Which of 10 selenium-doped crystals has a change in volume per atom of -1.4 %, within 0.2 %? We calculate the change in volume per atom with MACE-MPA-0 in MACE 0.3.16, one candidate at a time. We start from the distance to the site's neighbours of each candidate, which earlier calculations provide. The values are collected below.

```
candidate  crystal structure                      defect  mean distance to neighbours (Å)
Sr2H3I                 P-3m1  Se-doped, cell of 24 atoms                           3.7051
AlGa3Sb4                P3m1  Se-doped, cell of 32 atoms                           2.6558
BN                  wurtzite  Se-doped, cell of 48 atoms                           1.7952
MgO                rock salt  Se-doped, cell of 54 atoms                           2.3413
AlGaInSb3               Pmm2  Se-doped, cell of 24 atoms                           2.6330
Nb3Te                  Pm-3n  Se-doped, cell of 32 atoms                           2.9497
Si3Ge3N8                  Pm  Se-doped, cell of 28 atoms                           2.3129
RbYSO                   Pmm2  Se-doped, cell of 32 atoms                           2.7426
SiN2                    Pa-3  Se-doped, cell of 48 atoms                           2.0327
Hf3Si3N8                  R3  Se-doped, cell of 28 atoms                           2.4525
```

Earlier results for selenium-doped crystals show that those with a larger distance to the site's neighbours mostly have a smaller change in volume per atom. We use this to guide the choice.

For Se-doped RbYSO, our first candidate, the calculation gives 0.9 %.

We need a lower result, which points to a larger distance to the site's neighbours. Se-doped Nb3Te, with 2.9497 Å, gives -0.8 %.

The value is too high, so we choose Se-doped Sr2H3I, which has a larger distance to the site's neighbours of 3.7051 Å. The calculation gives -1.4 %.

This lies within the tolerance of the target, so we have found our crystal.